Among 13 crystals that contain oxygen, one is to be found whose density equals 3.5 g/cm³ within a tolerance of 0.2 g/cm³. The candidates are calculated one after another, with r2SCAN in VASP 6.6.1. The search is guided by the mean atomic mass, which is known for each candidate and given in the table below.

```
candidate,mean atomic mass (u)
ZrO2 (Pnma),41.07
Ca3GeO (Pm-3m),41.77
TiFePbBiO6 (Imm2),61.59
Ga2Cd4AgAuO8 (C2),63.87
LaYSc2O6 (Cm),41.37
LaLuO3 (C2/m),72.38
Sr2PdO3 (Immm),54.94
VPb2Se2ClO8 (P2_1),56.19
HfGeO3 (Amm2),59.82
NbAg2AsO6 (R32),47.96
TaPb2BiO6 (Fm-3m),90.03
ZrHfTiPb3O9 (P3m1),72.21
LiYSO (P3m1),35.98
```

The selection is guided by earlier results for crystals that contain oxygen, in which a higher mean atomic mass mostly accompanies a higher density.

The search is begun with ZrO2, for which 3.2 g/cm³ is obtained. This is too low, so a crystal with a higher mean atomic mass is taken next: Ca3GeO, whose mean atomic mass is 41.77 u. It gives 3.3 g/cm³. This crystal is therefore the one sought, and the search is ended.